### Finding the share of F replaced by H that sets the lattice parameter c of MgF2 (rutile)

Question: at which share of F replaced by H does the lattice parameter c of MgF2 (rutile) reach 3.076 Å, within 0.004 Å? We answer this with PBE calculations in GPAW. The list of possible settings is fixed: 0, 37.5, 62.5, 75 and 100 %. Runs at other settings are not possible.

Starting point: 75 %. This gives 3.043 Å. This is too low. One run does not show which way to go, so we try 37.5 % next. It gives 3.064 Å. A linear estimate from the last two points puts the target near 16 %. We run 0 %, the closest setting. It gives 3.086 Å. 0 % and 37.5 % are neighbours among the available settings. Their results bracket the target of 3.076 Å. Neither result is close enough. The better of the two is 0 %, which gives 3.086 Å. On a straight line between them, the target would sit at about 17 %.